**Solving for biaxial strain in the (001) plane: the mean nearest-neighbour distance of Sn (diamond)**

We look for the biaxial strain in the (001) plane that brings the mean nearest-neighbour distance of Sn (diamond) to 2.788 Å within 0.001 Å, using LDA in SIESTA 5.4.2. Runs are possible at -3, -2, -1 and 0 %, and at no other setting.

We start at 0 % and obtain 2.814 Å. The current result is too high. We use the fact that stretching a crystal usually moves its atoms apart and choose −1 % as the next setting. This run gives 2.805 Å. A linear estimate puts the target at about −2.9 %. The closest available setting is −3 %, which yields 2.787 Å. The result meets the target 2.788 Å within the tolerance, and we stop here after three runs.

All runs from the steps above appear below, in the order of calculation.

```
strain (%)  mean nearest-neighbour distance (Å)
0                                         2.814
−1                                        2.805
−3                                        2.787
```